## Looking through crystals that contain chlorine for a target band gap

To find, among 11 crystals that contain chlorine, the one with a band gap of 0.98 eV, within 0.20 eV, I calculated the candidates one by one using PBE+D3 in Quantum ESPRESSO. The geometries come from an earlier relaxation with PBEsol, not from these calculations.

For every candidate the mean atomic mass was already available, as the table below shows.

| candidate | structure | mean atomic mass (u) |
|---|---|---|
| LiAlCl4 | P-42c | 29.29 |
| NaAgBrCl | R3m | 61.55 |
| AlAgCl4 | P-42c | 46.11 |
| CsKSnCl6 | F-43m | 55.94 |
| CuCl | zinc blende | 49.50 |
| AgCl | rock salt | 71.66 |
| KNa2Cl3 | Immm | 31.90 |
| RbCl | rock salt | 60.46 |
| Cs2SnCl6 | Fm-3m | 66.36 |
| AlCuCl4 | P-42c | 38.72 |
| KCl | rock salt | 37.27 |

Among crystals that contain chlorine, a higher mean atomic mass has mostly gone with a smaller band gap in earlier results, which helped decide which candidate to try. To begin with I took KCl, which gave 5.27 eV. This was too high, which called for a higher mean atomic mass. I chose Cs2SnCl6 at 66.36 u, and the result was 2.67 eV. Since the result was above the target, I moved to AgCl, with a higher mean atomic mass of 71.66 u, and got 0.90 eV. This is therefore the crystal the search was meant to find, reached after three runs.